Calculations with r2SCAN, performed in VASP 6.6.1, are used to determine the pressure at which CuAu (P4/mmm) attains a product of resistivity and mean free path of 7.963 ×10⁻¹⁶ Ω m², to within 0.020 ×10⁻¹⁶ Ω m². The set of settings at which calculations were possible is limited to 0, 5, 10 and 20 GPa.

The first calculation, at 0 GPa, gives 8.142 ×10⁻¹⁶ Ω m². A value that is too high at an extreme setting leaves only one direction open. Accordingly, 10 GPa was examined next, and it gave 7.964 ×10⁻¹⁶ Ω m². This lies within the tolerance around the target of 7.963 ×10⁻¹⁶ Ω m², and the search ends after two runs.